This section finds the biaxial strain in the (0001) plane at which the density of CrWSe2S2 (P3m1) comes to 7.133 g/cm³, within 0.020 g/cm³, using calculations with PBE+D3(BJ) in GPAW 26.7.0. Calculations are available only at -3, -2, -1 and 0 %.

The first run, at −2 %, gives 7.381 g/cm³. So far the value is too high. It is known that stretching a crystal usually lowers its density, and this points to −1 % as the next setting. The calculation there gives 7.260 g/cm³. A straight line through the last two runs reaches the target at about 0.0 %. The nearest available setting is 0 %, which gives 7.144 g/cm³. The search ends at 0 %, where the value of 7.144 g/cm³ meets the target, after three runs.